The aim is to find the biaxial strain in the (001) plane that gives NaNiO2 (C2/m) an in-plane stress of 4.2 GPa, within 0.5 GPa. This is worked out with a series of calculations using r2SCAN in VASP 6.6.1. Results can be obtained for -1.5, -0.75, +0.75 and +1.5 % and nothing in between.

A first calculation at +0.75 % yields 2.2 GPa. The value so far is too low. Since more stretching needs more tensile stress, the next setting to try is +1.5 %, which gives 4.4 GPa. This is close enough to the target of 4.2 GPa, and the search stops.